## Search over pressure for the target volume per atom of Rb3Na2Br5 (I4/mmm)

The goal is the pressure that brings the volume per atom of Rb3Na2Br5 (I4/mmm) to 31.17 Å³, with a tolerance of 0.50 Å³. The runs use PBE in the unnamed code. We can run calculations only at 0, 2, 4, 6 and 8 GPa.

A first run at 0 GPa returns 37.74 Å³. The current result is too high, and pressure lowers the volume per atom. The next run therefore uses 4 GPa and yields 31.03 Å³.

This lies within the tolerance of the target, so the search ends here. An interpolation between the runs places a value of exactly 31.17 Å³ near 3.92 GPa.